# Selecting a crystal by minimum optical phonon frequency among crystals that contain magnesium

Here, 8 crystals that contain magnesium are candidates, and the task is to find one whose minimum optical phonon frequency is 49.0 cm⁻¹, within 4.0 cm⁻¹. Minimum optical phonon frequency is calculated for each in turn with HSE06 in VASP 6.6.1. From earlier calculations, the volume per atom is known for every candidate:

<table>
<tr><th>candidate</th><th>structure</th><th>volume per atom (Å³)</th></tr>
<tr><td>MgO2</td><td>Pa-3</td><td>9.40</td></tr>
<tr><td>MgZrInIr</td><td>F-43m</td><td>17.79</td></tr>
<tr><td>MgZrAlIr</td><td>F-43m</td><td>16.41</td></tr>
<tr><td>MgGeAs2</td><td>I-42d</td><td>24.61</td></tr>
<tr><td>Mg3HgTe4</td><td>P-43m</td><td>34.09</td></tr>
<tr><td>KMg4As2P</td><td>P4/mmm</td><td>24.78</td></tr>
<tr><td>Mg3BN3</td><td>P4/mmm</td><td>10.62</td></tr>
<tr><td>MgInSb</td><td>half-Heusler</td><td>29.36</td></tr>
</table>

For crystals that contain magnesium, earlier results indicate that the minimum optical phonon frequency is mostly lower where the volume per atom is larger, which informs the choice of candidate.

The first candidate is MgZrInIr, with a minimum optical phonon frequency of 131.4 cm⁻¹. Too high. Next comes MgInSb, whose volume per atom is larger at 29.36 Å³, and it gives 92.9 cm⁻¹. Mg3HgTe4 follows, as its volume per atom of 34.09 Å³ is larger and the last result was too high. The result is 36.0 cm⁻¹. The search ends without a match. Based on the results so far and the rule guiding the search, the wanted crystal should have a volume per atom between 29.36 Å³ and 34.09 Å³, but none of the untried candidates falls in that range. The closest result was that of Mg3HgTe4, at 36.0 cm⁻¹.